Target: a lattice parameter c of 12.5955 Å for Ta3Mo3N4 (P4mm), within 0.0020 Å. Setting varied: share of N replaced by O. Method: r2SCAN in the unnamed plane-wave code. Values are available at 0, 5, 12.5 and 25 %. Other settings have no entries.

Run 1 is at 25 %. The result is 12.5763 Å. At the end setting of the first run, the value was too low. So the search can only move one way. 12.5 % comes next, with a result of 12.5948 Å. The target is met within the tolerance. The search ends after two runs.